### Biaxial strain in the (110) plane and the mean nearest-neighbour distance of LuH2 (fluorite)

For LuH2 (fluorite), the question was at which biaxial strain in the (110) plane its mean nearest-neighbour distance would equal 2.170 Å, within 0.001 Å. It was answered with r2SCAN calculations run in the unnamed code. Only -0.75, 0, +0.75 and +1.5 % were available as settings for the runs.

The search began at 0 %, which gave 2.162 Å. The last value was too low. The next setting, +1.5 %, was taken from the side indicated by the fact that stretching a crystal usually moves its atoms apart, and the run gave 2.170 Å. That value was close enough to 2.170 Å, and the search stopped there, having taken two runs.